### The share of Bi replaced by Mg at which LiBi (P4/mmm) reaches a target bulk modulus

Which share of Bi replaced by Mg gives LiBi (P4/mmm) a bulk modulus of 28.45 GPa, within 0.50 GPa? We address this with PET-OMat-S calculations in UPET 0.3.1. Calculations are available only at 0, 25, 50, 75 and 100 %.

We begin with 0 %, which gives 34.45 GPa.

At the edge of the available range, the first setting gives a value above the target. The search is thus restricted to one side. Setting 25 % is tried next and yields 33.66 GPa.

The direction is correct and the distance is not yet sufficient. A run at 50 % returns 30.99 GPa.

A linear estimate places the target near 74 %. The closest available setting is 75 %. The run gives 28.44 GPa.

The target, 28.45 GPa, is thus met within the tolerance. In total the search took four runs.

A complete list of runs, in order of execution, follows.

| share replaced (%) | bulk modulus (GPa) |
|---|---|
| 0 | 34.45 |
| 25 | 33.66 |
| 50 | 30.99 |
| 75 | 28.44 |